Biaxial strain in the (110) plane as a means of setting the volume per atom of TiO2 (I4_1/amd)

Using LAMMPS with Buckingham, we determine the biaxial strain in the (110) plane at which the volume per atom of TiO2 (I4_1/amd) comes to 11.279 Å³, allowing a tolerance of 0.010 Å³. Runs are limited to -1, -0.5, 0, +0.5 and +1 %, and no intermediate settings are available.

The initial calculation at 0 % yields 11.335 Å³.

Physically, stretching a crystal usually gives it more volume. As the value so far is too high, the next run was made with -0.5 %, which yields 11.279 Å³.

The target value is thus reached within the tolerance, and the search ends at this point.